The aim is a volume per atom of 14.75 Å³ for BeCdNCl (P3m1), within 0.20 Å³, by changing the pressure. Each setting was calculated with PET-OMAD-S, using UPET. Keep in mind that we can only run the calculations at 0, 5, 10 and 20 GPa, so the answer has to be one of those settings.

Starting at 0 GPa, the value is 17.20 Å³.

The current result is too high, and pressure lowers the volume per atom. Putting those two together, the next setting to try was 10 GPa. It gave 14.81 Å³. That is within the tolerance, so the search stops here.